# Crystals of three elements screened for a target elastic constant C11

We look for a crystal with an elastic constant C11 of 78 GPa, within 2 GPa, among 8 crystals of three elements. Candidates are calculated one at a time with GFN1-xTB, using tblite.

From earlier calculations, the volume per atom is already known for each candidate. The values are as follows.

```json
[
  {"candidate": "Si2Ge3Sn (P3m1)", "volume per atom (Å³)": 24.712},
  {"candidate": "TaMo3S8 (P-6m2)", "volume per atom (Å³)": 17.648},
  {"candidate": "HfSi5N8 (F-43m)", "volume per atom (Å³)": 9.670},
  {"candidate": "Al3AsP2 (I-4m2)", "volume per atom (Å³)": 21.464},
  {"candidate": "AlGa5As6 (R3)", "volume per atom (Å³)": 23.618},
  {"candidate": "Si6GeSn3 (R3m)", "volume per atom (Å³)": 24.826},
  {"candidate": "NbMoS4 (R3m)", "volume per atom (Å³)": 16.767},
  {"candidate": "In2AsP (I-42d)", "volume per atom (Å³)": 27.244}
]
```

The selection is guided by a trend seen in earlier results for crystals of three elements: a larger volume per atom mostly comes with a lower elastic constant C11. The first candidate is Al3AsP2, and its elastic constant C11 comes out at 124 GPa. That is too high. A candidate with a larger volume per atom is needed, so Si2Ge3Sn (24.712 Å³) comes next and gives 112 GPa. The result is above the target. We therefore move to a crystal with a larger volume per atom, namely In2AsP (27.244 Å³), which gives 77 GPa. The result lies within the tolerance, which makes this the crystal the search set out to find.